### Crystals of space group P-6m2 screened for a target mean nearest-neighbour distance

From a set of 10 crystals of space group P-6m2, a crystal with a mean nearest-neighbour distance of 2.2938 Å (tolerance 0.0100 Å) is sought. The calculations are carried out with PBEsol in GPAW, for one candidate at a time. For all candidates, the mean atomic mass is available in advance, as shown below.

```json
[
  {"candidate": "WMo6C7", "mean atomic mass (u)": 60},
  {"candidate": "AlCu12Sn3", "mean atomic mass (u)": 72},
  {"candidate": "Cu3Pb", "mean atomic mass (u)": 99},
  {"candidate": "BaCaO2", "mean atomic mass (u)": 52},
  {"candidate": "Cu6RhIr", "mean atomic mass (u)": 85},
  {"candidate": "NbCu6Mo", "mean atomic mass (u)": 71},
  {"candidate": "ScZr4AlN2", "mean atomic mass (u)": 58},
  {"candidate": "Ti4InGeC2", "mean atomic mass (u)": 50},
  {"candidate": "In7Bi", "mean atomic mass (u)": 127},
  {"candidate": "InCuPd2", "mean atomic mass (u)": 98}
]
```

For crystals of space group P-6m2, previous results show a tendency for the mean nearest-neighbour distance to be larger where the mean atomic mass is higher. This is used to guide the search.

1. The search begins with AlCu12Sn3, for which the calculated mean nearest-neighbour distance is 2.5814 Å.
2. With the value too high, Ti4InGeC2 is chosen next for its lower mean atomic mass of 50 u. The calculation returns 2.2919 Å.

This is close enough to the target of 2.2938 Å, and the search concludes with this crystal after two runs.